Our question is this: which biaxial strain in the (001) plane brings the volume per atom of HfZnCu2S4 (I-42m) to 19.262 Å³, to within 0.010 Å³? To find out, we run calculations with PET-MAD-S 1.6+D3(BJ) in UPET. The available settings are -0.8, 0, +0.8 and +1.6 %, and runs can only be done at these values.

We start at 0 % and get 19.330 Å³.

The value so far is too high. Since stretching a crystal usually gives it more volume, the next run uses -0.8 %, and it gives 19.255 Å³. Good, that lies within the tolerance of the target value. The search ends here.